# Finding the right share of Si replaced by Ge for a chosen lattice parameter c in Si3SnO8 (Pmmm)

We look for the share of Si replaced by Ge that gives Si3SnO8 (Pmmm) a lattice parameter c of 6.343 Å, within 0.010 Å. Each run is a PBE calculation in CP2K. Runs were possible at a fixed set of settings only. These were 0, 33.3, 66.7 and 100 %.

A first calculation at 0 % gives 6.281 Å. The first run sat at one end of the range of settings, and its value was too low. That leaves only settings on one side. The next run uses 66.7 %. It gives 6.423 Å. Fitting a straight line to the last two runs gives about 29 %. So the next run is at 33.3 %. It gives 6.340 Å. That is within the tolerance, and the search ends.